Finding the biaxial strain in the (0001) plane that gives GaInSeS (P-6m2) a chosen volume per atom

For GaInSeS (P-6m2), the goal is a volume per atom of 25.56 Å³, with a tolerance of 0.05 Å³. The setting to vary is the biaxial strain in the (0001) plane, and each run is a PBE+D3(BJ) calculation in the unnamed plane-wave code. The available runs cover -1.5, -0.75, 0, +0.75 and +1.5 % and nothing in between.

We start at 0 % and obtain 25.29 Å³. It is known that stretching a crystal usually gives it more volume. With the current value too low, the search moves to +1.5 % and obtains 25.76 Å³. Drawing a straight line through the last two points puts the target near +0.86 %. The closest setting we can use is +0.75 %, and it yields 25.53 Å³. This lies close enough to the target to end the search.